Ge (diamond): ionisation energy as controlled by thickness of a hydrogen-capped film with (111) faces

Using PBEsol in VASP 6.6.1, the thickness of a hydrogen-capped film with (111) faces was adjusted from run to run to bring the ionisation energy of Ge (diamond) to 4.356 eV, within 0.010 eV. The available settings are limited to 6.6, 9.8, 13.1 and 16.4 Å.

At 6.6 Å, the starting point, the result is 4.577 eV. The first run used a setting at one end of the available range, and its value was too high. Only settings on one side therefore remain, and the next is 9.8 Å, which gives 4.432 eV. The direction was correct but the step too short. A run at 16.4 Å returns 4.314 eV. The target falls between 9.8 Å and 16.4 Å. A run at 13.1 Å, within that range, returns 4.358 eV. At 13.1 Å, with 4.358 eV, the target of 4.356 eV is met. The search took four runs.